# Identifying a crystal with a prescribed work function among films that contain nitrogen

Calculations with PBE in GPAW are used to find, among 13 films that contain nitrogen, a crystal with a work function of 2.2 eV, within 0.1 eV. The candidates are treated one at a time.

Earlier calculations provide the mean nearest-neighbour distance for every candidate. These values are collected below.

| candidate | crystal structure | film | mean nearest-neighbour distance (Å) |
|---|---|---|---|
| TaNbCN(010) | Cm | 4.5 Å | 2.098 |
| B2SbN(110) | – | 8 Å, N at the surface | 1.732 |
| FeCoN(100) | Pmn2_1 | 7.0 Å | 1.855 |
| TiN(110) | rock salt | 9.0 Å | 2.053 |
| WN(11-20) | WC type | 10.0 Å | 2.151 |
| HfTi2N3(010) | Immm | 6.5 Å | 2.111 |
| NbN(11-20) | WC type | 7.4 Å | 2.144 |
| YSc5N6(100) | C2/m | 14.6 Å | 2.174 |
| Al5As3N2(110) | – | 10 Å, N at the surface | 2.177 |
| Zr2TiN3(001) | I4/mmm | 20.3 Å | 2.179 |
| HfN(001) | rock salt | 9.1 Å | 2.209 |
| VN(11-20) | WC type | 5.5 Å | 1.966 |
| TaNb2N3(10-10) | – | 8 Å, Ta at the surface | 2.149 |

Earlier results for films that contain nitrogen show that those with a larger mean nearest-neighbour distance mostly have a smaller work function. This tendency guides the choice of candidates here.

The search begins with VN(11-20), for which the calculation gives 4.1 eV. To lower the result, a candidate with a larger mean nearest-neighbour distance is selected, namely Zr2TiN3(001) (2.179 Å). It yields 2.2 eV. With this result, the crystal sought has been found, the target of 2.2 eV having been met after two runs.